**Finding the strain along [0001] under uniaxial stress that gives Sc2GaIn2N5 (R3m) the wanted density**

I want to know at which strain along [0001] under uniaxial stress the density of Sc2GaIn2N5 (R3m) comes to 6.716 g/cm³, within 0.006 g/cm³. To find out, I run PBEsol calculations in the unnamed code. The settings at which I am able to carry out runs are 0, +1, +2 and +3 %.

At +1 % the calculation gives 6.678 g/cm³. My result is too low at this point. Since stretching a crystal usually lowers its density, the next setting should be 0 %. It gives 6.719 g/cm³. That is close enough to the target of 6.716 g/cm³, and I stop after two runs. To hit 6.716 g/cm³ exactly, interpolation between the runs points to about +0.07 %.